Calculations with PBEsol in SIESTA 5.4.2 determine the biaxial strain in the (11-20) plane at which the volume per atom of Mo2AlN (P6_3/mmc) comes to 12.75 Å³, within 0.02 Å³. Runs are available only at -1, 0, +1 and +2 %.

A first calculation at 0 % yields 12.65 Å³. It is known that stretching a crystal usually gives it more volume. The value so far being too low, +1 % was chosen next and gave 12.75 Å³. This lies within the tolerance of the target, so the search ends.